Searching among crystals that contain scandium for a crystal with a chosen band gap

Calculations at the PW91 level in GPAW 26.7.0 are used here to find, one by one, which of 10 crystals that contain scandium has a band gap of 4.0 eV, within 0.1 eV. The crystal structures used here had been relaxed beforehand with PBEsol.

Below, each candidate is listed with its known mean atomic mass.

\begin{tabular}{lrr}
\hline
candidate & structure & mean atomic mass (u) \\
\hline
Sc2InN3 & I4/mmm & 41.13 \\
Sc2BiClO4 & P4/mmm & 49.79 \\
Sc2AsPO8 & I-4m2 & 26.98 \\
ScAsO4 & I4\_1/amd & 30.65 \\
ScCd4 & I4/m & 98.92 \\
ScTaPb2O6 & Pmm2 & 73.63 \\
Sc2AlBiO6 & P-6m2 & 42.19 \\
Sc2NbVGa4Sb4 & C222 & 83.31 \\
ScAl2GaN4 & P3m1 & 28.08 \\
Sc2AlGaO6 & P-6m2 & 28.26 \\
\hline
\end{tabular}

For crystals that contain scandium, earlier results indicate that band gap mostly falls where mean atomic mass is higher. The search uses this to pick candidates.

The first candidate is Sc2InN3, with a band gap of 0.5 eV.

The value lies below the target. A candidate with a lower mean atomic mass is needed. Sc2AsPO8, at 26.98 u, gives 4.0 eV.

That matches 4.0 eV closely enough, so the search stops after two runs.